The question taken up next concerns Ga2SeS (single layer): which share of Se replaced by Te gives it an effective hole mass of 3.08 mₑ, to within 0.10 mₑ? It is settled by calculations with r2SCAN in VASP. Calculations are available at 0, 25, 50, 75 and 100 % and at no other settings.

At 75 %, the starting point, the result is 0.20 mₑ. This is too low. Since a single run does not show in which direction to move, a second run is made at 100 %. It gives 0.19 mₑ. The last step went the wrong way, so the next run is placed on the other side, at 50 %. It gives 0.21 mₑ. Since the value moved towards the target without getting there, 0 %, further in the same direction, is tried next and gives 3.03 mₑ. That is close enough to the target of 3.08 mₑ, so no further run is needed.